# Matching a wanted volume per atom within crystals that contain lanthanum

Which of 13 crystals that contain lanthanum has a volume per atom of 13.07 Å³, within 0.30 Å³? Candidates are calculated one at a time, using PBE in VASP 6.6.1. The mean atomic mass of all candidates is already at hand:

| candidate | structure | mean atomic mass (u) |
|---|---|---|
| Sr2LaTaO6 | P4/mmm | 59.11 |
| LaDy2Co13Si2 | P6/mmm | 71.46 |
| La2SmHo2Co15 | P4/mmm | 82.10 |
| La6Ni12Ag4Pd | Im-3m | 90.25 |
| La3YCl4O4 | I4mm | 59.29 |
| LaScH6 | R-3m | 23.74 |
| La3Ga7Fe2 | Cmmm | 84.71 |
| La2AlPt4Si2Ge | P4mm | 121.39 |
| LaMn4Cu | Amm2 | 70.37 |
| LaMnSi3 | P6_3/mmc | 55.62 |
| LaTi2SbO6 | R3 | 45.24 |
| LaNi4As2 | P4_2/mnm | 74.79 |
| SrLaInO4 | I4mm | 57.91 |

Earlier results cover crystals that contain lanthanum. In these, the volume per atom is mostly larger where the mean atomic mass is higher. The search uses this as a guide.

The opening candidate, La2SmHo2Co15, yields 15.87 Å³. The result is too high. Next is La3YCl4O4, with a lower mean atomic mass (59.29 u). It gives 19.28 Å³. Against expectation, La3YCl4O4 moved the result away from the target. The mean atomic mass does not explain everything. Since the value lies above the target, we choose LaScH6, a crystal with a lower mean atomic mass (23.74 u). It returns 8.85 Å³. Fitting a straight line to the last two points gives a mean atomic mass of about 38.12 u. LaTi2SbO6, at 45.24 u, is the nearest match left. It yields 12.95 Å³. This is the crystal sought. The search ends after four runs.